### The band gap of ZrHf3O8 (Amm2) as a function of strain along [001] under uniaxial stress

We seek the strain along [001] under uniaxial stress that brings the band gap of ZrHf3O8 (Amm2) to 4.977 eV. The tolerance is 0.009 eV. Calculations use r2SCAN in VASP 6.6.1. Calculations are available only at -2, -1, 0, +1 and +2 %.

We start at -2 %. This gives 4.779 eV. The search began at an end of the available settings. That result falls short of the target. The next candidate is -1 %, on the only side left. It yields 4.886 eV. A linear estimate from the last two runs gives about -0.1 %. We run at 0 %, the closest setting, and obtain 4.980 eV. This value is close enough to 4.977 eV. The search is complete after three runs.